Crystals that contain tantalum screened by density

The target was a density of 5.5 g/cm³, within 0.2 g/cm³, among 14 crystals that contain tantalum. Each candidate was calculated separately with LDA in SIESTA. The table below gave the known mean atomic mass of each candidate.

| candidate | mean atomic mass (u) |
|---|---|
| TaMoSe4 (P2/m) | 99 |
| TaMoTe4 (P-6m2) | 131 |
| TaSbS4 (Cm) | 72 |
| Ti3Ta3Al2C4 (P-3m1) | 66 |
| TaSn2SbO6 (Pmm2) | 64 |
| TaNb3O10 (Cm) | 44 |
| Ta2O5 (C2/c) | 63 |
| TaNb2V3N6 (P31m) | 50 |
| Sc2TaNbAg4 (Pmm2) | 99 |
| TiTaW2 (P4/mmm) | 149 |
| Ti3TaTe8 (P-3m1) | 112 |
| Na2TaNbO6 (R3) | 42 |
| TaNb3P4 (C2) | 73 |
| TaMo3Te8 (P-6m2) | 124 |

Earlier results for crystals that contain tantalum had shown that those with a higher mean atomic mass mostly had a higher density. This guided the choice of candidates.

The first candidate, TaMoTe4, gave a density of 8.7 g/cm³. Since the value was above the target, the search moved to a lower mean atomic mass with TaMoSe4, at 99 u, which gave 8.2 g/cm³. This was too high, so a crystal with a lower mean atomic mass came next: Ta2O5, with 63 u. It gave 9.1 g/cm³. With Ta2O5, the result went the wrong way despite the rule of thumb, which showed that the mean atomic mass alone did not settle the matter. The search was continued. A result that high called for a lower mean atomic mass. The next candidate, TaNb3O10, with a mean atomic mass of 44 u, gave 5.4 g/cm³. The result matched the target of 5.5 g/cm³ within the tolerance, so this crystal was the one sought.